I wanted to know at which biaxial strain in the (110) plane the volume per atom of Sn (diamond) would come to 35.979 Å³, within 0.080 Å³. This was worked out with PBEsol calculations in SIESTA 5.4.2. The only settings at which runs could be carried out were -0.8, 0, +0.8 and +1.6 %.

I started at -0.8 %, which gave 35.118 Å³. At this point the value was too low. From physics, stretching a crystal usually gives it more volume. Following this, +0.8 % was run next and gave 35.831 Å³. The direction was right but the step was too small. A run further on, at +1.6 %, gave 36.210 Å³. The results for +0.8 % and +1.6 %, two neighbouring settings, bracketed 35.979 Å³, but neither was close enough. The search therefore ended without a match. +0.8 % was the closest, giving 35.831 Å³, and a straight line between the two points crossed the target near +1.11 %.